The aim was an electron affinity of 3.8 eV for GaS (single layer), to within 0.1 eV, by adjusting the biaxial strain in its plane. The calculations used PBE0@PBE in GPAW 26.7.0. The crystal structures had been relaxed with PBE before these calculations. Runs are possible at 0, +1.5, +3 and +4.5 % and at no other settings.

At 0 %, the calculation gives 3.2 eV. An extreme setting was used first, and the value it produced is too low. The remaining options are all on one side, so the next run is at +3 %, with the result 3.7 eV. The result is within the tolerance, which ends the search after two runs.